**Search among crystals of three elements for a given band gap**

The aim was to find which of 11 crystals of three elements had a band gap of 6.8 eV, within 0.2 eV. The band gap was calculated with PBE0@PBE in GPAW 26.7.0, one candidate at a time. Structural relaxation had been carried out earlier with a different method, LDA. The candidates and their known values of mean atomic mass were as follows.

```
candidate  structure  mean atomic mass (u)
Si3SnO8         C2/m                 27.58
Ga3AlAs4          Pm                 66.98
AlGa3Sb4        Amm2                 90.40
MgGe2O4         Imma                 33.37
Si2CO6            C2                 18.24
Al2GaP3         P3m1                 36.10
Hg2GeSe4         I-4                112.81
Si3GeO8           C2                 23.74
Zn2SeS           R3m                 60.45
LiNbO3          C2/m                 29.57
ZnAl2O4       spinel                 26.19
```

Among crystals of three elements, a higher mean atomic mass had mostly gone with a smaller band gap in earlier results, and the candidates were chosen accordingly. MgGe2O4 was calculated first and gave 2.7 eV. The value lay below the target. Si2CO6, with a lower mean atomic mass of 18.24 u, was calculated next and gave 9.2 eV. From the last two results, a straight line gave a mean atomic mass of roughly 23.83 u for the target. Si3GeO8, with 23.74 u, was nearest among those left and gave 7.7 eV. This was too high, so a crystal with a higher mean atomic mass came next: Si3SnO8, with 27.58 u. It gave 6.4 eV. The result fell short of the target, and ZnAl2O4, whose mean atomic mass was 26.19 u, was chosen for its lower mean atomic mass. It gave 6.9 eV. With this result, the crystal that had been sought was found after five runs.